Goal: among 15 crystals that contain carbon, one with a density of 11.4 g/cm³, within 0.4 g/cm³. Candidates run one by one with MACE-MPA-0 in MACE.

Mean atomic mass, already known, for each candidate:

```
candidate,structure,mean atomic mass (u)
ZrTa2C3,Pmmn,81.53
Si12SnC3,P3m1,30.74
Nb3P2C,P-3m1,58.78
YNbC2,R-3m,51.46
Ti2Ta3NbC6,C2,66.96
TaC,P6_3/mmc,96.48
SiC,rock salt,20.05
Mo2C,Pbcn,67.97
Si4Ge2SnC,P3m1,48.54
Ti6AlInC2,P4/mmm,45.30
Hf2CrCN2,I4/mmm,74.83
GeSn2C,P6_3mc,80.52
Ta4NbW3C4,Pm,118.02
ZrNb2CN2,Immm,52.84
NaLiC2,C2/c,13.49
```

In earlier results for crystals that contain carbon, the density is mostly higher when the mean atomic mass is higher. This is used to pick candidates.

First candidate: Si12SnC3, density 3.0 g/cm³.

The result is too low, so ZrTa2C3 follows, its mean atomic mass higher at 81.53 u. Result 11.5 g/cm³.

That meets the target. The search ends with this crystal after two runs.